For Si5P6O25 (R-3), the biaxial strain in the (0001) plane is changed until the minimum direct gap is 5.39 eV, within 0.02 eV. All runs are done with PBE in Quantum ESPRESSO. Only the values 0, +1.2, +2.4 and +3.6 % can be sampled in the calculations.

At +1.2 %, the first run gives 5.51 eV. The result is above the target. A single run cannot show the direction, so the next run is at 0 %. It gives 5.61 eV. The last two runs, joined by a straight line, point to about +2.6 %. At +2.4 %, the nearest available setting, the result is 5.39 eV. This is within the tolerance of the target. The search ends here.

Below is the full list of runs, in the order in which they were made.

```
strain (%)  minimum direct gap (eV)
1.2                            5.51
0                              5.61
2.4                            5.39
```